At which pressure does Cs2TiCl6 (Fm-3m) attain a lattice parameter a of 10.3094 Å within 0.0400 Å? I address this question with r2SCAN in VASP 6.6.1. The settings available to me were 0, 2, 4 and 6 GPa, and I have no results in between.

A first calculation at 4 GPa results in 9.7294 Å. At this point my result was too low. It is known that pressure usually shortens the lattice parameters, so the next setting I chose was 0 GPa, and it yielded 10.3145 Å. The result agrees with 10.3094 Å within the tolerance, which concluded the search. In total I made two runs. Interpolated between the runs, the exact value of 10.3094 Å lies at about 0.03 GPa.